Selecting from crystals that contain silicon on the basis of volume per atom

Here 10 crystals that contain silicon are searched for a volume per atom of 20.5 Å³, within 0.7 Å³, with one candidate at a time calculated by PBE in VASP 6.6.1.

The table below lists the mean atomic mass, already known, for each candidate.

| candidate | structure | mean atomic mass (u) |
|---|---|---|
| KSi2 | R3m | 32 |
| Si3Sb2 | R-3c | 66 |
| SiO | P4/mmm | 22 |
| ZnSiP2 | I-42d | 39 |
| SiGeTe2S2 | I4/mmm | 70 |
| Al3Pd2Si | P4/mmm | 54 |
| SiBi2Te5 | I4mm | 136 |
| ZrTiSi4 | F222 | 42 |
| SiBi2Te5 | R-3m | 136 |
| CuSi3B | P4/mmm | 32 |

For crystals that contain silicon, earlier results indicate that the volume per atom is mostly larger where the mean atomic mass is higher. The search uses this as a guide.

1. To begin with, SiGeTe2S2 is calculated and yields 23.1 Å³.
2. That is too high, so a crystal with a lower mean atomic mass comes next: Si3Sb2, whose mean atomic mass is 66 u. It gives 25.6 Å³.
3. The result for Si3Sb2 went the wrong way, which shows that the mean atomic mass is not the only thing that counts. The search continues from here. Since the result is too high, the next candidate has a lower mean atomic mass. This is ZnSiP2, at 39 u, and it gives 19.3 Å³.
4. Linear estimation from the last two results suggests a mean atomic mass of about 44 u. Nearest among those left is ZrTiSi4, with 42 u, which gives 15.5 Å³.
5. Against expectation, ZrTiSi4 led away from the target, so factors besides the mean atomic mass matter. The search continues nonetheless. Since the result is too low, the next candidate has a higher mean atomic mass. This is Al3Pd2Si, at 54 u, and it gives 20.9 Å³.

Since this is within the tolerance of the target value, this crystal is the one that was looked for, found after five runs.